I wanted to find the biaxial strain in the (001) plane at which Sc3AlN4 (C2/m) had a minimum optical phonon frequency of 179.5 cm⁻¹, to within 2.0 cm⁻¹, and ran PET-OMat-S calculations in UPET to find it. The set of settings open to calculation was -2.4, -1.6, -0.8 and 0 %, and nothing else.

The starting point was -1.6 %, and the run there gave 155.4 cm⁻¹. The value was below the target, but a single run gave no direction, so I tried 0 % as well. That gave 180.1 cm⁻¹. That was within the tolerance of the target, so the search stopped there.